The question here is which biaxial strain in the (001) plane brings the in-plane stress of PbF2 (fluorite) to −1.389 GPa, with a tolerance of 0.300 GPa. The runs were done with PBE in GPAW 26.7.0. The set of possible settings is limited to -2.4, -1.2, +1.2 and +2.4 %.

The search begins with a run at +2.4 %, which gives 2.491 GPa. So far the result is too high, and more stretching needs more tensile stress. That points to +1.2 % as the next setting. It gives 1.259 GPa. From the last two runs, a linear estimate places the target at about −1.4 %. At −1.2 %, the nearest available setting, we obtain −1.260 GPa. This meets the target of −1.389 GPa within the tolerance, so no further runs are needed. In total the search took three runs.